For MgZnCdO3 (P3m1), the goal is a minimum direct gap of 2.496 eV within 0.020 eV, and the biaxial strain in the (11-20) plane that gives it is sought through G0W0@PBE calculations in VASP 6.6.1. Structures used here come from an earlier relaxation with PBEsol. Only the settings -2, -1, 0, +1 and +2 % were available for the runs.

The search begins at 0 %, with a result of 2.372 eV. The result lies below the target. To find out which way to move, the next run is made at +2 %, which gives 2.093 eV. According to a straight line through the two latest runs, the target should be met near -0.9 %. The nearest setting, -1 %, gives 2.433 eV. The last two runs, joined by a straight line, point to about -1.6 %. The run is made at -2 %, the nearest available setting, with a result of 2.496 eV. That result lies close enough to 2.496 eV, so no further run is needed.